Among 13 crystals of space group P3m1 that contain arsenic, the crystal with a Young's modulus of 94 GPa, within 6 GPa, was searched for by calculating candidates individually with PET-MAD-S 1.6 in UPET.

Earlier calculations provide the mean nearest-neighbour distance of each candidate. These are collected in the following table.

| candidate | mean nearest-neighbour distance (Å) |
|---|---|
| Ru2Mo2As3C | 2.401 |
| Nb5MoAs3C3 | 2.339 |
| AlGa4InAs6 | 2.472 |
| GaInAsP | 2.438 |
| AlGa2As2P | 2.413 |
| GaBAsP | 2.155 |
| GaIn5SbAs5 | 2.612 |
| GaIn2As2P | 2.513 |
| Al4Sb3As | 2.595 |
| In8Sb3As2P3 | 2.640 |
| Al3AsN2 | 1.983 |
| HfTiAsC | 2.331 |
| Al4Sb2AsP | 2.507 |

Among crystals of space group P3m1 that contain arsenic, earlier results show that a larger mean nearest-neighbour distance generally goes with a lower Young's modulus. This trend guided the choice of candidates.

GaIn5SbAs5 was calculated first, with a Young's modulus of 67 GPa. With the result below the target, the search moved to GaIn2As2P, whose mean nearest-neighbour distance is smaller at 2.513 Å, and obtained 79 GPa. A linear estimate based on the two latest results puts the target near a mean nearest-neighbour distance of 2.389 Å. The nearest remaining candidate is Ru2Mo2As3C, with 2.401 Å, which yielded 184 GPa. Fitting a straight line to the last two results suggests a mean nearest-neighbour distance of roughly 2.497 Å. Al4Sb2AsP, at 2.507 Å, is the closest of the candidates left and gave 85 GPa. Linear estimation from the two most recent results points to a mean nearest-neighbour distance of about 2.497 Å. Among the remaining crystals, AlGa4InAs6, with 2.472 Å, is closest and gave 92 GPa. As the value lies within the tolerance, this is the crystal sought, found after five runs.